The aim is to find the pressure at which Pt (fcc) has a change in volume per atom of -0.5 %, to within 0.1 %. The runs use EAM in LAMMPS. We can only run the calculations at 1.5, 3, 4.5 and 6 GPa.

We start at 6 GPa and get -2.0 %. The value from the first run, made at the extreme setting, is too low. With only one direction left, we take 3 GPa next. The result is -1.0 %.

A straight line through the last two runs reaches the target at about 1.5 GPa. The nearest available setting is 1.5 GPa, which gives -0.5 %. This meets the target of -0.5 % within the tolerance. The search is complete.